This part of the report searches 9 crystals that contain hafnium for one with a degree of spin polarisation near the Fermi level of 96.91 %, within 3.00 %, and the degree of spin polarisation near the Fermi level of each candidate is calculated in turn with PBE in VASP 6.6.1. The crystal structures used here had already been relaxed with PBEsol before these calculations were carried out.

Each candidate is listed below together with its mean atomic mass, which was known in advance.

| candidate | structure | mean atomic mass (u) |
|---|---|---|
| Hf2Nb2CrN5 | I4/mmm | 66.48 |
| HfVO4 | I-4m2 | 48.90 |
| HfVS4 | R-3m | 59.61 |
| Hf2Nb2VN5 | I4/mmm | 66.38 |
| Hf2TiS6 | Immm | 66.36 |
| ZrHfCo4Ni4 | Cmmm | 74.02 |
| Sr2HfRuO6 | C2/m | 55.08 |
| Hf2Cr3N5 | I4/mmm | 58.30 |
| Hf2Nb2CrC5 | R3m | 65.48 |

For crystals that contain hafnium, earlier results indicate that a higher mean atomic mass usually goes together with a lower degree of spin polarisation near the Fermi level. This helped in deciding which candidate to try.

The first candidate is ZrHfCo4Ni4, whose degree of spin polarisation near the Fermi level comes out as 51.50 %. The result is too low, which points to a lower mean atomic mass. The next candidate is therefore Hf2Nb2CrC5, with a mean atomic mass of 65.48 u, and it gives 22.97 %. Contrary to the rule of thumb, the result for Hf2Nb2CrC5 went away from the target, showing that the mean atomic mass is not all that counts, and so the search carries on. Because the last result is too low, HfVO4 was taken next, as its mean atomic mass of 48.90 u is lower, and the calculation gives 97.57 %. That is within the tolerance, which identifies this crystal as the one being searched for.